**Share of Pd replaced by Ru as a handle on the density of Ni2Pd3PtSi3 (Amm2)**

Which share of Pd replaced by Ru gives Ni2Pd3PtSi3 (Amm2) a density of 9.899 g/cm³, within 0.010 g/cm³? Calculations with PBE in CP2K 2026.2 will tell us. The runs available to us cover 0, 33.3, 66.7 and 100 %, and nothing in between.

First we try 33.3 %, which gives 9.777 g/cm³. Since the value is below the target and one run doesn't show the direction, we add a second run at 100 %, which gives 10.017 g/cm³. If the change were linear, the target would be at about 67 %. Nearest to that is 66.7 %, and the run there gives 9.893 g/cm³. So we are within the tolerance of the target and can stop here.